The question here: at what biaxial strain in its plane does the maximum zone-centre phonon frequency without LO shift of MoSeS (single layer) reach 418.9 cm⁻¹, within 0.9 cm⁻¹? We answer it with r2SCAN calculations in GPAW. In this set of calculations, runs are possible at -2, -1, 0, +1 and +2 % and nowhere in between.

Starting at 0 %, we obtain 422.6 cm⁻¹. That is too high, and one run cannot tell us which way to go, so we try −1 % next. It gives 426.7 cm⁻¹. A linear estimate from the last two points puts the target near +0.9 %, so we run at +1 %, the closest setting, and get 418.6 cm⁻¹. That meets the target, so we stop after three runs.

The following table gathers the runs discussed above and keeps the order in which they were run.

```
strain (%)  max. phonon at Γ, no LO shift (cm⁻¹)
0                                          422.6
−1                                         426.7
1                                          418.6
```